## Screening crystals of four elements for a chosen formation energy

This section records a search among 9 crystals of four elements for one with a formation energy of -2.5613 eV/atom, within 0.1000 eV/atom. Each candidate was calculated in turn with PBE in the unnamed plane-wave code. The table below lists the mean nearest-neighbour distance of each candidate, taken from earlier calculations.

```
candidate	structure	mean nearest-neighbour distance (Å)
Sc2Pd3Ru3C2	P-4m2	2.23
NiCuRh2F12	P-1	1.95
Al4SbAsP2	Pm	2.44
BaSrTi2O6	P4mm	2.08
In4CdAs4Se	R3m	2.66
HgSnPb4Te6	P-3m1	3.21
Ta2NbVO10	Amm2	1.82
Mn3FeNi3Pt	P-4m2	2.57
Mn3Cu3AsP2	P-62m	2.38
```

For crystals of four elements, earlier results indicate that a larger mean nearest-neighbour distance mostly goes with a higher formation energy, and I chose the candidates with this in mind.

My first calculation was for NiCuRh2F12. The result is -1.5642 eV/atom. Too high, so I looked for a smaller mean nearest-neighbour distance and took Ta2NbVO10 (1.82 Å). The result is -2.5984 eV/atom. This crystal meets the target of -2.5613 eV/atom, and I ended the search here.